This search targets an in-plane stress of 0.18 GPa, within 0.04 GPa, for Rb6Br5Cl (C2/m), varying the biaxial strain in the (100) plane. All runs use r2SCAN in VASP. Runs can be performed at -1, -0.5, +0.5 and +1 %, and at no other setting.

The search starts at −0.5 %, with a result of −0.19 GPa. It is known that more stretching needs more tensile stress. As the value was too low, the search moved to +1 %, and the result was 0.34 GPa.

The linear estimate from the last two runs is about +0.55 %. The run is made at +0.5 %, the nearest available setting, and gives 0.18 GPa. The deviation from the target is within the tolerance. The search therefore ends.